At which thickness of a film with (101) faces does the density of states near the Fermi level of MnGa (P4/mmm) come to 0.591 states/eV per atom? We accept results within 0.007 states/eV per atom. The calculations use PBEsol in SIESTA. The crystal structures were relaxed with PBE before these calculations. The runs are limited to 6.5, 8.7, 10.9 and 13.1 Å.

The first result, at 8.7 Å, is 0.647 states/eV per atom. That is too high. To find out which way to go, we make a second run at 6.5 Å. The result is 0.734 states/eV per atom. The last step went the wrong way. So the next run is at 10.9 Å, on the other side. It gives 0.646 states/eV per atom. The last step helped, but it was too small. The next run is at 13.1 Å, further on. It gives 0.589 states/eV per atom. This is within the tolerance, and the search is finished.

Table of all runs, in the order they were carried out:

```
thickness (Å)  DOS within 0.2 eV of the Fermi level (states/eV per atom)
8.7                                                                0.647
6.5                                                                0.734
10.9                                                               0.646
13.1                                                               0.589
```